# Selecting among crystals that contain zinc by minimum direct gap

Out of 9 crystals that contain zinc, one with a minimum direct gap of 1.780 eV is wanted, within 0.100 eV. The minimum direct gap of each candidate is calculated separately, with HSE06@PBE in GPAW 26.7.0. The structures used here come from an earlier relaxation with PBE. The table below lists the mean atomic mass of each candidate, which is already known.

| candidate | structure | mean atomic mass (u) |
|---|---|---|
| ZnIn2GeO6 | R-3 | 46.4 |
| Mg3Zn4CdSe8 | Pm | 67.4 |
| Mg6ZnGeSe8 | C2/m | 57.2 |
| CaZn5O6 | P31m | 38.6 |
| ZnO | P6_3mc | 40.7 |
| SrYTaZnO6 | F-43m | 51.9 |
| Zn4Se3O | P-43m | 64.3 |
| ZnRh2O4 | spinel | 47.9 |
| Ca4ZnO5 | I4/m | 30.6 |

Earlier results for crystals that contain zinc show that those with a higher mean atomic mass mostly have a smaller minimum direct gap. This guides the choice of candidates.

Starting with ZnRh2O4, the calculated minimum direct gap is 2.677 eV. The result is above the target. We therefore move to a crystal with a higher mean atomic mass, namely Zn4Se3O (64.3 u), which gives 1.194 eV. A linear estimate from the last two results places the target near a mean atomic mass of 57.8 u. The closest remaining candidate is Mg6ZnGeSe8 (57.2 u), which gives 2.135 eV. Summary of the search: no match was found. The mean atomic mass of the wanted crystal is expected to lie between 57.2 u and 64.3 u, based on the values obtained so far and the selection rule. The untried candidates all fall outside this range. The closest computed value is 2.135 eV, for Mg6ZnGeSe8.